This section describes a search among 12 molybdenum-doped crystals that contain nitrogen for a substitution energy of 2.6 eV, with a tolerance of 0.1 eV. Calculations are performed with PBEsol in VASP 6.6.1, one candidate at a time. Values of distance to the site's neighbours from earlier calculations are given for each candidate in the following table.

```
candidate,crystal structure,defect,mean distance to neighbours (Å)
HfTi2N3,I4/mmm,"Mo-doped, cell of 30 atoms",2.176
ZrHfTiN3,P3m1,"Mo-doped, +3% biaxial strain in the (0001) plane, cell of 24 atoms",2.247
ZrHfTi2N4,I4/mmm,"Mo-doped, cell of 32 atoms",2.190
TaNbN,P3m1,"Mo-doped, cell of 27 atoms",2.147
InN,wurtzite,"Mo-doped, cell of 36 atoms",1.942
HfTiCN,I-4m2,"Mo-doped, cell of 32 atoms",2.245
TaNb2CN2,P3m1,"Mo-doped, cell of 24 atoms",2.187
Hf2NbCN2,P3m1,"Mo-doped, cell of 24 atoms",2.262
VWN2,Pmm2,"Mo-doped, cell of 32 atoms",2.146
HfTi3C2N2,P4/mmm,"Mo-doped, cell of 32 atoms",2.204
Zr2Hf2C3N,R-3m,"Mo-doped, cell of 32 atoms",2.258
Nb2VCN2,P-6m2,"Mo-doped, cell of 24 atoms",2.129
```

For molybdenum-doped crystals that contain nitrogen, it is known from earlier results that a larger distance to the site's neighbours is mostly accompanied by a higher substitution energy. This trend is used to select the next candidate.

A first calculation is made for Mo-doped HfTiCN, yielding 2.2 eV. A larger distance to the site's neighbours is sought in the next candidate because the last result lies below the target. This leads to Mo-doped Hf2NbCN2, with 2.262 Å, which gives 3.1 eV. This result is above the target, so a crystal with a smaller distance to the site's neighbours is taken next: Mo-doped ZrHfTiN3, whose distance to the site's neighbours is 2.247 Å. It gives 2.7 eV. The search is complete after three runs: Mo-doped ZrHfTiN3 gives 2.7 eV, which meets the target of 2.6 eV.